Among 10 crystals that contain oxygen, we look for a Debye temperature of 276.8 K within 10.0 K. Candidates are run one after another, with MACE-MPA-0 in MACE 0.3.16.

Earlier calculations give the volume per atom of each candidate. They are listed below.

```
candidate         volume per atom (Å³)
Y3Ta2Al3O14 (C2)                14.153
MgZn6O7 (C2/m)                  10.111
ScBSO2 (Cc)                     12.672
La2CoO4 (I4/mmm)                13.761
Li4C2SO5 (C2)                   11.350
YTaO4 (P2_1/c)                  13.477
LaLu2YO6 (P-3m1)                15.480
TaO2 (Pa-3)                     11.014
La2YO2 (I4/mmm)                 28.501
Ca3SiO (Pm-3m)                  21.659
```

Earlier results show a trend for crystals that contain oxygen. A larger volume per atom usually comes with a lower Debye temperature. We choose candidates with this in mind. First candidate: Li4C2SO5, with 478.3 K. The value is above the target. We move to a larger volume per atom and try Ca3SiO (21.659 Å³), which gives 472.5 K. Above target. La2YO2 has a larger volume per atom, 28.501 Å³, and gives 217.9 K. The search ends without a match. The results so far and the search rule point to a volume per atom between 21.659 Å³ and 28.501 Å³. No untried candidate lies in that range. The closest result was for La2YO2, at 217.9 K.